Going through crystals that contain ruthenium for one with the wanted degree of spin polarisation near the Fermi level

We want a crystal with a degree of spin polarisation near the Fermi level of 66.5 %, within 3.0 %, from a list of 14 crystals that contain ruthenium. Method: r2SCAN, program: VASP 6.6.1, one candidate per run. The crystal structures were relaxed beforehand with PBEsol.

We already have the mean atomic mass for all candidates, listed here:

```
candidate,structure,mean atomic mass (u)
LaGdRu4Si4,Cmmm,81.28
CoNi2Ru,P3m1,69.35
Fe6Ru,C2/m,62.31
ZrRuN2,P4/mmm,55.08
CoNi2Ru3Si3,I-4m2,62.64
AlRuN2,P-4m2,39.02
CoRu2,P6_3/mmc,87.02
LaMnRuSi2,I-4m2,70.22
CoPdPtRu,Pmmm,115.38
SrRuO3,Imma,47.34
AlCoNiRu,F-43m,61.42
ZrMn2Ru4Mo,R-3m,87.67
CoNiRu,P3m1,72.90
Mn6PtRuN2,P4/mmm,65.38
```

For crystals that contain ruthenium, past results show mean atomic mass and degree of spin polarisation near the Fermi level mostly moving in opposite directions: a higher mean atomic mass, a lower degree of spin polarisation near the Fermi level. That steers the search.

CoNiRu goes first and gives 13.2 %.

That falls short. Trying a lower mean atomic mass with AlRuN2 (39.02 u) gives 67.9 %.

That settles it: this is the crystal we were looking for.